Finding the strain along the line at right angles to a shortest lattice vector under uniaxial stress that gives VMoS4 (single layer) the wanted mean nearest-neighbour distance

Here the target is a mean nearest-neighbour distance of 2.344 Å for VMoS4 (single layer), within 0.001 Å, and the quantity we vary is the strain along the line at right angles to a shortest lattice vector under uniaxial stress. Calculations are done with PBEsol in VASP. Keep in mind that calculations are available only at -1.6, -0.8, 0, +0.8 and +1.6 %, so the answer has to be one of these settings.

The first run, at -0.8 %, gives 2.341 Å. So far the result is too low. Recall that stretching a crystal usually moves its atoms apart. Following that, we try +0.8 % next and obtain 2.347 Å. Drawing a straight line through the last two results, we expect the target at about 0.00 %. The nearest setting we can use is 0 %, and it gives 2.344 Å. That is within the tolerance, which ends the search after three runs.